**Which of the films with (100) faces has the wanted ionisation energy**

Calculations with PBE in Quantum ESPRESSO 7.5, done one candidate at a time, were used to find which of 13 films with (100) faces has an ionisation energy of 6.696 eV, within 0.090 eV. The table lists the band gap for each candidate, from previous calculations.

```
candidate,crystal structure,film,band gap (eV)
Pb3SeS2(100),C2/m,12.9 Å,1.036
BeO(100),P4_2/mnm,7.0 Å,5.661
Al2GaP2N(100),I-4m2,7.3 Å,0.852
Mg5ZnO6(100),C2/m,19.2 Å,3.127
Na5Br4Cl(100),I4/mmm,4.2 Å,3.897
SrZnPF(100),P4/nmm,6.1 Å,0.761
ZrHfO4(100),I-4m2,8.0 Å,3.978
Na4ZrCO6(100),C2,9.3 Å,2.837
Ag2IBr(100),P4/nmm,4.3 Å,1.967
AlIn2Cu3O6(100),C2/m,14.3 Å,0.165
GaInAsP(100),Pmn2_1,6.2 Å,0.628
GaInP2(100),Pmn2_1,6.1 Å,1.202
In5As4P(100),I-4m2,4.3 Å,1.440
```

The choice is guided by earlier results for films with (100) faces, where a larger band gap mostly came with a higher ionisation energy.

The first run, for In5As4P(100), gives 5.117 eV. Too low, so next a crystal with a larger band gap: ZrHfO4(100) (3.978 eV), which gives 6.709 eV. That is close enough to 6.696 eV to be within the tolerance, so this crystal is the one sought.